Finding the pressure that gives KSi2BO6 (P2_12_12_1) the wanted lattice parameter a

Our question is this: which pressure brings the lattice parameter a of KSi2BO6 (P2_12_12_1) to 4.7112 Å, to within 0.0060 Å? To find out, we run calculations with PBEsol in the unnamed code. Only the settings 0, 1.5, 3 and 4.5 GPa can be used for the runs, so we have to pick from this list.

The calculation at 3 GPa comes first and gives 4.6242 Å.

Our result is too low, so we need to move the setting. We know that pressure usually shortens the lattice parameters. That points us to 1.5 GPa, which gives 4.6654 Å.

A straight line through the last two runs reaches the target at about -0.2 GPa. The nearest setting available is 0 GPa, and it gives 4.7126 Å.

Good, that lies within the tolerance of the target value. The search ends here.